**Crystals that contain gallium screened for a wanted minimum direct gap**

Among 11 crystals that contain gallium, we looked for a minimum direct gap of 2.4 eV, within 0.1 eV. The minimum direct gap was computed with HSE06 in VASP for one candidate at a time. The crystal structures had been relaxed beforehand with PBE.

The table gives the mean atomic mass, known beforehand for all candidates.

```json
[
  {"candidate": "YScGaN3", "structure": "P3m1", "mean atomic mass (u)": 40.9},
  {"candidate": "LiGaSe2", "structure": "R3m", "mean atomic mass (u)": 58.7},
  {"candidate": "TiTaGaO6", "structure": "P4_2nm", "mean atomic mass (u)": 43.8},
  {"candidate": "ScGaN2", "structure": "Pmmn", "mean atomic mass (u)": 35.7},
  {"candidate": "AlGaCu2O4", "structure": "P2/m", "mean atomic mass (u)": 36.0},
  {"candidate": "ScGaBN3", "structure": "P3m1", "mean atomic mass (u)": 27.9},
  {"candidate": "Ga2InP3", "structure": "P6_3mc", "mean atomic mass (u)": 57.9},
  {"candidate": "Al4GaP5", "structure": "I-4m2", "mean atomic mass (u)": 33.3},
  {"candidate": "GaIn2SbAs2", "structure": "P3m1", "mean atomic mass (u)": 95.2},
  {"candidate": "YGa2N3", "structure": "P3m1", "mean atomic mass (u)": 45.1},
  {"candidate": "GaInBN3", "structure": "P3m1", "mean atomic mass (u)": 39.6}
]
```

The choice of candidates followed a trend from earlier results for crystals that contain gallium. In these, the minimum direct gap mostly falls as the mean atomic mass rises. We began with TiTaGaO6, which gives 3.4 eV. The value is too high. The next candidate, LiGaSe2, has a higher mean atomic mass of 58.7 u and gives 0.8 eV. A straight line through the last two results puts the target at a mean atomic mass of about 49.5 u. Of the remaining candidates, YGa2N3 comes nearest (45.1 u). It gives 2.3 eV. It is therefore the crystal we were looking for. The search took three runs.